Which of 9 crystals of space group R3m has an elastic constant C13 of 23.2 GPa, within 0.6 GPa? Candidates are run in turn with rev-vdW-DF2 in VASP 6.6.1.

Starting point: formation energy per candidate, from earlier calculations.

```
candidate  formation energy (eV/atom)
ZnSnSeS                       -0.5136
BiSbS3                        -0.4108
BN                            -1.3677
Al2TeSe                       -0.5261
BiSbTe3                       -0.1754
In2TeSe                       -0.3690
Ga2TeSe                       -0.4187
GeSnTeS                       -0.3129
BiSbSe3                       -0.3310
```

Guiding rule, from earlier results for crystals of space group R3m: the formation energy and the elastic constant C13 mostly rise together, so a higher formation energy points to a higher elastic constant C13. First candidate: In2TeSe. Calculated elastic constant C13: 12.7 GPa. This is too low, so a crystal with a higher formation energy is next: BiSbTe3, with -0.1754 eV/atom. It gives 24.0 GPa. Fitting a straight line to the last two results gives a formation energy near -0.1891 eV/atom. GeSnTeS, with -0.3129 eV/atom, is closest among those left and returns 25.0 GPa. The value for GeSnTeS went the wrong way, which shows that formation energy is not all that counts. The search proceeds. Since the result is above target, BiSbSe3 is chosen for its lower formation energy of -0.3310 eV/atom. It gives 23.1 GPa. This is the crystal that was looked for, and the search ends.